### Searching over biaxial strain in the (111) plane for a target minimum direct gap in YN (rock salt)

Our question: at what biaxial strain in the (111) plane does the minimum direct gap of YN (rock salt) reach 1.46 eV, within 0.01 eV? We answer it with HSE06 calculations in the unnamed plane-wave code. Our choice is limited to -1.5, -1, -0.5 and 0 %. Any other setting is outside what we can compute.

We begin with a run at 0 %. It returns 1.54 eV. The first run sat at the edge of the available settings. Its result was too high, so every remaining candidate lies on one side. We try -1 % and get 1.46 eV. This is within the tolerance, and the search ends. In total we made two runs.